### Finding the share of Te replaced by Se that gives ZnCdTe2 (R3m) the wanted density

Using LDA in the unnamed code, I vary the share of Te replaced by Se until the density of ZnCdTe2 (R3m) is 5.88 g/cm³ to within 0.01 g/cm³. I can only run the calculations at 0, 25, 50, 75 and 100 %.

I started at 25 % and got 5.94 g/cm³. That is too high, and one run does not tell me which way to go, so I made a second run at 75 %. It gives 5.82 g/cm³. The linear estimate from the last two runs is about 50 %. I used 50 %, the closest setting, and got 5.88 g/cm³. Good enough: the result is within tolerance, and I made three runs in total.